**Finding the biaxial strain in the (110) plane that gives BeO (zinc blende) a chosen mean nearest-neighbour distance**

This example asks at which biaxial strain in the (110) plane the mean nearest-neighbour distance of BeO (zinc blende) equals 1.646 Å, to within 0.001 Å. We answer it by calculations in Quantum ESPRESSO 7.5 with PBEsol. Calculations are available only at the following settings: -1, 0, +1 and +2 %.

A first run at 0 % yields 1.642 Å. The value so far is too low. Since stretching a crystal usually moves its atoms apart, the next setting should lie on the side this indicates, so we try +2 %. It gives 1.649 Å. Taking the last two runs and joining them with a straight line, we expect the target at roughly +1.1 %. The closest available setting, +1 %, gives 1.646 Å. This is within the tolerance of the target, so the search ends here.